Using SIESTA at the PBEsol level, we searched for the shear strain between [010] and [001] giving Pd3PtSi2Ge2 (Pm) a mean nearest-neighbour distance of 2.4529 Å, within 0.0008 Å. We can carry out calculations at 0, +2.25, +4.5 and +6.75 %, and at no other settings.

The run at +4.5 % comes out at 2.4475 Å. This falls short of the target. To find the direction, a second run at +2.25 % was needed, and it gives 2.4533 Å. That meets the tolerance, and the search finishes after two runs. Interpolated between the runs, +2.41 % would give 2.4529 Å exactly.